We want the pressure at which PbS (rock salt) has a maximum zone-centre phonon frequency without LO shift of 73.2 cm⁻¹, within 2.0 cm⁻¹. To find it, runs are made with PBEsol in Quantum ESPRESSO. Calculations can be run only at the following settings: 0, 1, 2, 3 and 4 GPa.

A first calculation at 0 GPa yields 68.6 cm⁻¹.

With the first run already at an end of the range and its value too low, there was just one direction left to go. Moving that way to 2 GPa gave 92.2 cm⁻¹.

The results at 0 GPa and 2 GPa bracket the target. The next run is therefore at 1 GPa, between them, and yields 76.8 cm⁻¹.

The search ends without a setting that fits. Between 0 GPa and 1 GPa, which sit next to each other among the available settings, the results bracket 73.2 cm⁻¹ but both miss the tolerance. The nearer one is 1 GPa, giving 76.8 cm⁻¹, and a straight-line estimate places the target at about 0.6 GPa.

Below, the runs just described are listed in the order in which they took place.

```
pressure (GPa)  max. phonon at Γ, no LO shift (cm⁻¹)
0                                               68.6
2                                               92.2
1                                               76.8
```